**Setting the formation energy of In4Sb3As (Amm2) by share of Sb replaced by P**

This search uses PBE in GPAW to find out at which share of Sb replaced by P the formation energy of In4Sb3As (Amm2) comes to -0.1462 eV/atom, within 0.0020 eV/atom. For this, the options are 0, 33.3, 66.7 and 100 %, with nothing outside that list.

We start at 66.7 %, which gives -0.1835 eV/atom.
This is too low, and the right direction is not yet known. At 33.3 %, the second run gives -0.1473 eV/atom.
This is close enough to -0.1462 eV/atom, and the search ends.